A crystal with a set maximum zone-centre phonon frequency without LO shift, sought among crystals of space group R3

Using PET-MAD-S 1.6+D3(BJ) in UPET, we calculate the maximum zone-centre phonon frequency without LO shift of one candidate after another from 15 crystals of space group R3 until one comes within 30.0 cm⁻¹ of 459.8 cm⁻¹.

The mean atomic mass of each candidate is known already. The values are these:

| candidate | mean atomic mass (u) |
|---|---|
| BiSbI6 | 136.5 |
| TiPbCl6 | 58.5 |
| Hg3SeS2 | 124.1 |
| Sc3Ga3WO12 | 37.9 |
| ScSbI6 | 116.0 |
| ZrHfTiS6 | 56.7 |
| Al2Ga3InP6 | 47.0 |
| Ru4Si3Ge | 70.1 |
| ZnGeBr6 | 77.2 |
| NaLiHfMoO6 | 40.0 |
| NaLiZrMoO6 | 31.3 |
| Si3Ge3N8 | 29.6 |
| Li2VBiO6 | 37.0 |
| Al3Ga3WO12 | 35.0 |
| SbAsI6 | 119.8 |

Among crystals of space group R3, a higher mean atomic mass has mostly gone together with a lower maximum zone-centre phonon frequency without LO shift in earlier results, and this is used to choose among the candidates.

Starting with Si3Ge3N8, we obtain a maximum zone-centre phonon frequency without LO shift of 927.4 cm⁻¹.

That is too high, so the next candidate is a crystal with a higher mean atomic mass: ZnGeBr6, whose mean atomic mass is 77.2 u. It gives 246.3 cm⁻¹.

Assuming a straight line through the last two results gives an estimated mean atomic mass of 62.3 u. Of the candidates still open, TiPbCl6, with 58.5 u, is closest. It gives 330.4 cm⁻¹.

The last two results, taken on a straight line, point to a mean atomic mass of about 29.7 u. We therefore take NaLiZrMoO6, whose mean atomic mass of 31.3 u is nearest, and obtain 884.5 cm⁻¹.

From the last two results, a straight line suggests a mean atomic mass of about 52.1 u. The remaining candidate closest to this is ZrHfTiS6 (56.7 u), giving 344.0 cm⁻¹.

From the last two results, a straight line suggests a mean atomic mass of about 51.3 u. The remaining candidate closest to this is Al2Ga3InP6 (47.0 u), giving 453.3 cm⁻¹.

This crystal meets the requirement, and the search is complete.